### Selection from films that contain strontium by electron affinity

Which of 9 films that contain strontium has an electron affinity of 2.848 eV, within 0.070 eV, is examined here with HISS in the unnamed plane-wave code, the electron affinity being calculated for one candidate at a time. The calculations were carried out on structures that had already been relaxed with HSE06. The band gap of each candidate, known from earlier calculations, is listed in the following table.

```
candidate        crystal structure    film  band gap (eV)
Sr2SnO4(110)                  Cmce   5.2 Å           4.32
SrB2C2(100)                 I4/mcm  10.8 Å           2.05
SrTa2O6(11-20)               P-31m   5.3 Å           6.71
Sr2TiO4(100)                I4/mmm   5.8 Å           3.89
SrMg2As2(11-20)              P-3m1   4.4 Å           2.24
Sr2ZnAsP(110)               Cmc2_1  12.2 Å           1.43
SrGeF6(110)                  Fm-3m  14.9 Å           8.12
SrCa4O5(010)                  C2/m   5.1 Å           3.07
Sr2MgSb2(100)               Cmc2_1   7.1 Å           0.89
```

In earlier results for films that contain strontium, crystals with a larger band gap were mostly found to have a smaller electron affinity, and this was taken into account in choosing the next candidate.

1. Calculation of SrCa4O5(010) as the first candidate yields 1.308 eV.
2. This result is too low, so a crystal with a smaller band gap is taken next: Sr2MgSb2(100), with a band gap of 0.89 eV. It gives 3.235 eV.
3. A straight-line estimate through the latest two results gives a band gap of about 1.33 eV. Of the candidates not yet calculated, Sr2ZnAsP(110) lies nearest, at 1.43 eV, and yields 1.652 eV.

After three runs, the search was concluded without a match. A band gap between 0.89 eV and 1.43 eV is indicated for the sought crystal by the guiding rule and the data collected, but no untried candidate lies within that range. The nearest result was that of Sr2MgSb2(100), 3.235 eV.